## Locating a desired linear thermal expansion coefficient at 300 K among crystals that contain nitrogen

I searched 9 crystals that contain nitrogen for a linear thermal expansion coefficient at 300 K of 12.3 ×10⁻⁶/K within 0.4 ×10⁻⁶/K. The linear thermal expansion coefficient at 300 K of each candidate was computed individually with LDA in VASP.

Earlier calculations give the shear modulus for every candidate, as shown below.

| candidate | structure | shear modulus (GPa) |
|---|---|---|
| B2AsN | P-4m2 | 184 |
| ScAl3N4 | Pm-3m | 205 |
| BN | zinc blende | 402 |
| Al2PN | P-4m2 | 61 |
| AlN | wurtzite | 124 |
| Ba2NCl | R-3m | 22 |
| AlN | zinc blende | 119 |
| ScAlN2 | C2/m | 85 |
| LiMgN | half-Heusler | 93 |

Earlier results for crystals that contain nitrogen show that those with a higher shear modulus mostly have a smaller linear thermal expansion coefficient at 300 K, and I used this to guide the choice.

I began with ScAl3N4, which gave 8.3 ×10⁻⁶/K. To bring the value up, I chose LiMgN, whose shear modulus is lower at 93 GPa. Its result was 12.1 ×10⁻⁶/K. That places the crystal within the tolerance, and the search among the candidates ended there.